# Finding the biaxial strain in the (001) plane at which FeGe2 (I4/mcm) reaches a target in-plane stress

Which biaxial strain in the (001) plane gives FeGe2 (I4/mcm) an in-plane stress of -4.7 GPa, to within 0.7 GPa? This is determined by calculations with PBEsol in GPAW. Only the settings -2, -1, +1 and +2 % are available for runs.

At +2 %, the result is 5.9 GPa. Because more stretching needs more tensile stress, a value that is too high calls for a move toward +1 %. That run gives 3.1 GPa. From the last two runs, a linear estimate gives roughly -1.8 %. The closest setting that can be used is -2 %. It yields -6.8 GPa. A straight line through the last two runs reaches the target at about -1.4 %. The nearest available setting is -1 %, which gives -3.3 GPa. Between the neighbouring settings -2 % and -1 % the result passes through -4.7 GPa, yet neither is within tolerance. The nearer of the two is -1 %, giving -3.3 GPa. The linear estimate for the target is about -1.4 %.